Calculations with r2SCAN, run in the unnamed plane-wave code, are used to find the biaxial strain in the (110) plane at which ThAl2Au2 (P4/nmm) has a maximum zone-centre phonon frequency without LO shift of 330.8 cm⁻¹ to within 1.0 cm⁻¹. The available settings are limited to -1.5, -0.75, 0, +0.75 and +1.5 %.

The search starts at 0 %, which gives 336.9 cm⁻¹. This is too high, and one run does not show which way to move, so a second run is made at +1.5 %. It gives 325.6 cm⁻¹. A linear estimate from the last two runs puts the target near +0.81 %. The closest setting available, +0.75 %, gives 331.3 cm⁻¹. The result is close enough to the target, and no further runs are needed.